Which of the 10 crystals that contain tin reaches a linear thermal expansion coefficient at 300 K of 2.9 ×10⁻⁶/K, within 0.5 ×10⁻⁶/K, follows from calculations with PBEsol in VASP, run for one candidate at a time.

Each candidate already has a calculated shear modulus from earlier work, listed here:

```
candidate     structure  shear modulus (GPa)
Hf3SnO8            Immm                100.9
InNiSn     half-Heusler                 43.4
KSnSb            P6_3mc                 13.4
Mg8Si3Sn          Pm-3m                 38.9
SrSn               Cmcm                 22.7
SrSnB2O6            R-3                 50.0
LiZnPtSn          F-43m                 29.3
Si7Sn             P-4m2                 53.5
Ge3SnO8            Immm                110.4
MgSnO3              R-3                 78.1
```

Among crystals that contain tin, a higher shear modulus mostly goes with a smaller linear thermal expansion coefficient at 300 K, according to earlier results. The search uses this to choose candidates.

1. The first candidate is SrSnB2O6. Its linear thermal expansion coefficient at 300 K is 4.0 ×10⁻⁶/K.
2. Since the value lies above the target, the search picks MgSnO3, whose shear modulus of 78.1 GPa is higher. It gives 7.6 ×10⁻⁶/K.
3. With MgSnO3, the result drifts away from the target, so the rule based on the shear modulus does not hold here. Since the value lies above the target, the search picks Hf3SnO8, whose shear modulus of 100.9 GPa is higher. It gives 2.7 ×10⁻⁶/K.

With this match, the search concludes after three runs.